Which of these 8 crystals that contain zinc has a bulk modulus of 60.8 GPa? We accept anything within 1.0 GPa and check candidates one by one with PET-MAD-S 1.6+D3(BJ) calculations in UPET 0.3.1.

Here is the volume per atom for each candidate, known from earlier calculations:

| candidate | volume per atom (Å³) |
|---|---|
| ZnCdAsI (P3m1) | 28.84 |
| Zn2Cd2TeSe2S (P3) | 25.73 |
| MgZn2CdSe4 (Pm) | 24.56 |
| ZnCdSb3I (Cc) | 30.74 |
| Zn2GeSe2S2 (P-42m) | 22.36 |
| Zn2TeS (P3m1) | 23.53 |
| ZnMoN2 (P6_3/mmc) | 9.62 |
| Zn2PBr (P3m1) | 23.11 |

Among crystals that contain zinc, earlier results show that a larger volume per atom mostly comes with a lower bulk modulus. This guides which candidate we try next.

Our first choice is MgZn2CdSe4, and we get 56.1 GPa. As the result falls short of the target, Zn2TeS, with a smaller volume per atom of 23.53 Å³, is calculated next and gives 60.8 GPa. That settles it: this is the crystal we were looking for, found after two runs.